# Tuning the mean nearest-neighbour distance of TiNbSi2Ge2 (C2) by biaxial strain in the (100) plane

At which biaxial strain in the (100) plane does the mean nearest-neighbour distance of TiNbSi2Ge2 (C2) come to 2.6040 Å, within 0.0020 Å? We answer this with calculations using PBE in CP2K. Only the settings -1.6, -0.8, 0, +0.8 and +1.6 % were available for the calculations.

The first run, at +0.8 %, gives 2.6136 Å. The value so far is too high. Since stretching a crystal usually moves its atoms apart, the next setting should lie on the side that corrects this, so we try 0 %, which gives 2.6048 Å. That is close enough to the target of 2.6040 Å, and the search stops after two runs.